Which biaxial strain in the (10-10) plane gives HfSiO4 (P-6m2) a mean nearest-neighbour distance of 1.706 Å, within 0.001 Å? Each run is a PBEsol calculation in CP2K 2026.2. The available settings are -2, -1, 0, +1 and +2 %, and no runs can be made at other values.

Run 1 at +1 % yields 1.702 Å.
The value so far is too low. Since stretching a crystal usually moves its atoms apart, the next setting is +2 %, which gives 1.706 Å.
This meets the target within the tolerance, and no further runs are needed.